This section looks for the biaxial strain in the (100) plane at which the strain normal to the plane of Sr2RuSnO6 (I4/m) is 0.82 %, within 0.20 %. All runs use MACE-MPA-0 in MACE. The accessible settings are limited to -1.6, -0.8, +0.8 and +1.6 %, and no intermediate values can be run.

At +1.6 %, the first run gives -1.48 %. At this stage the value is too low. Given that a crystal that is stretched in a plane usually gets thinner across it, -0.8 % is the setting to try next, and it gives 0.79 %. This meets the target of 0.82 % within the tolerance, and no further runs are needed after two runs.